Searching crystals that contain rubidium for a target linear thermal expansion coefficient at 300 K

We search 13 crystals that contain rubidium for a linear thermal expansion coefficient at 300 K of 19 ×10⁻⁶/K within 1 ×10⁻⁶/K, computing one candidate at a time with PBEsol in Quantum ESPRESSO. The following table shows, for each candidate, the Debye temperature that earlier calculations report.

```
candidate         structure  elastic Debye temperature (K)
Rb2HgO2              I4/mmm                         173.53
RbYS2                  R-3m                         307.53
Cs2RbI3               P-3m1                         121.22
Rb3KBr4               Pm-3m                         145.24
RbMgF3     cubic perovskite                         461.97
Rb3VO8                I-42m                         264.63
Rb4IBr3               Pm-3m                         129.38
RbF               rock salt                         226.88
RbBr              CsCl type                         159.25
CsRb3Br4              Pm-3m                         130.24
Rb2S           antifluorite                         163.47
Rb4I3Br               Pm-3m                         115.64
RbAuTe             P6_3/mmc                         149.36
```

We pick candidates with a simple rule that holds for crystals that contain rubidium: a higher Debye temperature usually comes with a smaller linear thermal expansion coefficient at 300 K.

1. First you compute Rb2HgO2 and get 29 ×10⁻⁶/K.
2. Too high, so you choose Rb3VO8, whose Debye temperature is higher at 264.63 K. The calculation gives 36 ×10⁻⁶/K.
3. Rb3VO8 goes against the rule of thumb and takes the value further from the target. Clearly the Debye temperature alone does not decide, and you carry on. To bring the value down, you take RbMgF3, with a higher Debye temperature (461.97 K), and obtain 19 ×10⁻⁶/K.

That matches the target of 19 ×10⁻⁶/K, and the search ends after three runs.